## Target electron affinity for GaAlN2 (P3m1): search over thickness of a film with (11-20) faces

Goal: an electron affinity of 3.64 eV for GaAlN2 (P3m1), within 0.02 eV, by varying the thickness of a film with (11-20) faces. All runs use LDA in SIESTA 5.4.2. Calculations can be run at 4.7, 6.2, 7.8 and 9.4 Å and at no other settings.

A first run at 4.7 Å yields 3.96 eV. Result of the first run, at the edge of the range: too high. The search therefore moves to the only side left and runs 7.8 Å, obtaining 3.59 eV.

The target is bracketed by 4.7 Å and 7.8 Å. A run at 6.2 Å, in between, gives 3.64 eV. The tolerance is met, which completes the search after three runs.